The aim is to find the biaxial strain in the (0001) plane at which ZnSnO3 (R-3) has a band gap of 1.360 eV, to within 0.008 eV. Calculations were carried out with WC in FLEUR. Before these calculations, all structures were relaxed with PBEsol. Runs can be carried out at 0, +0.5, +1 and +1.5 % and at no other settings.

The first run, at 0 %, gives 1.405 eV. The value from the first run, taken at an end of the range, was too high. Since the search cannot go further in that direction, it proceeds to +1 %, where the value is 1.304 eV.

A straight line through the last two runs reaches the target at about +0.45 %. The nearest available setting, +0.5 %, gives 1.356 eV. This value meets the target within the tolerance, and the search is therefore complete.